## Finding the strain along [111] under uniaxial stress at which Li2O (antifluorite) has the desired mean nearest-neighbour distance

At what strain along [111] under uniaxial stress does the mean nearest-neighbour distance of Li2O (antifluorite) reach 1.998 Å, within 0.001 Å? This is determined by calculations with PBEsol in SIESTA 5.4.2. Only the settings 0, +1.5, +3 and +4.5 % are available for runs.

The search begins at +1.5 %, with a result of 2.004 Å. The result exceeds the target. To find which way to go, a further run is made at +3 %, which gives 2.002 Å. The last step went the right way but not far enough, so the next run is at +4.5 %. It gives 1.999 Å. This is within the tolerance, and the search ends here.

For reference, the runs are collected in the following table in the order carried out.

```
strain (%)	mean nearest-neighbour distance (Å)
1.5	2.004
3	2.002
4.5	1.999
```